The aim was to find the biaxial strain in the (0001) plane at which the volume per atom of TiB2 (P6/mmm) reached 8.437 Å³, within 0.020 Å³. Calculations with PBE in VASP 6.6.1 were used. Runs were possible only at -1, 0, +1 and +2 %.

At 0 %, the first run gave 8.568 Å³. The value so far was too high. Since stretching a crystal usually gives it more volume, the next run used −1 %, which gave 8.437 Å³. The tolerance was met at this point, and the search for 8.437 Å³ was complete.